## Finding the strain along [001] under uniaxial stress that gives BaTiO3 (P4mm) a target minimum direct gap

This workflow searches for the strain along [001] under uniaxial stress that brings the minimum direct gap of BaTiO3 (P4mm) to 2.11 eV (tolerance 0.01 eV). Each run is a PBEsol calculation in GPAW. Before these calculations, all structures had been relaxed with PBE. The permitted settings are fixed at -4.5, -3, -1.5 and 0 %, and no other values can be requested.

The search begins with a run at 0 %. The result is 2.34 eV. The first run used a setting at the end of the available range, and its result was too high. Only settings on one side therefore remain, and the next to try is −3 %, which gives 2.20 eV.

A straight line through the last two runs reaches the target at about −4.9 %. The nearest available setting is −4.5 %, which gives 2.11 eV. As this falls within the tolerance, the search is complete after three runs.

Each run discussed in this section appears in the table below, listed in the order in which it was made.

| strain (%) | minimum direct gap (eV) |
|---|---|
| 0 | 2.34 |
| −3 | 2.20 |
| −4.5 | 2.11 |